The objective is to find, among 13 films with (110) faces, a crystal whose electron affinity is 4.703 eV within 0.100 eV. Each candidate is calculated separately with LAK in VASP. The crystal structures used here had previously been relaxed with PBE. For each candidate, the band gap is already known from previous calculations and is listed below.

| candidate | crystal structure | film | band gap (eV) |
|---|---|---|---|
| HgSe(110) | zinc blende | 20.0 Å | 0.23 |
| PbS(110) | rock salt | 10.6 Å | 0.43 |
| GaN(110) | zinc blende | 4.8 Å | 1.52 |
| AlSb(110) | zinc blende | 13.2 Å | 1.09 |
| Ge5Sn(110) | C2/m | 7.9 Å, H-capped | 1.81 |
| GeSe2(110) | I-42d | 15.0 Å | 1.87 |
| NaLaO2(110) | I4_1/amd | 10.2 Å | 2.25 |
| KNaCl2(110) | – | 8 Å, K at the surface | 5.13 |
| HgTe(110) | zinc blende | 14.1 Å | 0.41 |
| NaLiCl2(110) | – | 8 Å, Li at the surface | 5.26 |
| InP(110) | zinc blende | 10.5 Å | 1.67 |
| Na6HgPb2O6(110) | – | 7 Å, Pb at the surface | 1.45 |
| GdVO4(110) | I4_1/amd | 7.7 Å | 3.06 |

Among films with (110) faces, a larger band gap has in earlier results mostly gone with a smaller electron affinity. The choice of candidates is guided accordingly. The initial candidate is Na6HgPb2O6(110), which gives 3.057 eV. To raise the result, the next crystal has a smaller band gap: HgSe(110), at 0.23 eV. Its calculation gives 5.308 eV. A straight line through the last two results puts the target at a band gap of about 0.56 eV. Of the remaining candidates, PbS(110) comes nearest (0.43 eV), and it gives 4.098 eV. Since the result falls short of the target, the next candidate should have a smaller band gap. This is HgTe(110) (0.41 eV), which gives 4.606 eV. The search is therefore complete, with this crystal as the result after four runs.